Using PET-MAD-S 1.6+D3(BJ) in UPET, the pressure was adjusted from run to run to bring the maximum zone-centre phonon frequency without LO shift of BaO (rock salt) to 135.21 cm⁻¹, within 1.00 cm⁻¹. The available settings are limited to 0, 1, 2 and 4 GPa.

The search begins at 1 GPa, which yields 129.82 cm⁻¹. Too low so far. To establish the direction, a second point is taken at 0 GPa, which yields 124.68 cm⁻¹. A straight line through the last two runs reaches the target at about 2.0 GPa. The nearest available setting is 2 GPa, which gives 134.91 cm⁻¹. As this is close enough to the target of 135.21 cm⁻¹, no further runs were needed.